## Crystals that contain thallium screened by density

Task: among 10 crystals that contain thallium, find one with a density of 7.73 g/cm³, within 0.20 g/cm³. The density is calculated one candidate at a time with PBEsol in VASP. Each candidate comes with a known mean atomic mass, as follows:

```
candidate     structure  mean atomic mass (u)
LaTlS2               Pm                101.85
LaTl          CsCl type                171.64
MgTlBr5          P4/mmm                 89.74
LuTl3        Cu3Au type                197.03
TlB3P4             Cmmm                 45.09
TlCu2S2          I4/mmm                 79.12
TlBr          CsCl type                142.14
GaInTlAs3        C222_1                102.28
Ba2V3Tl5O12        R-3m                 74.61
Rb3Tl             Fm-3m                115.20
```

In earlier results on crystals that contain thallium, mean atomic masses and densities mostly rise together: a higher mean atomic mass, a higher density. That guides the choice.

First up: TlCu2S2. Result: 7.16 g/cm³. Too low. A crystal with a higher mean atomic mass comes next: MgTlBr5, at 89.74 u. It gives 5.49 g/cm³. The rule of thumb fails for MgTlBr5, whose result drifted from the target. More than mean atomic mass is at work. To bring the value up, the next candidate has a higher mean atomic mass: TlBr (142.14 u). It returns 7.87 g/cm³. That matches 7.73 g/cm³ within the tolerance, so this is the crystal.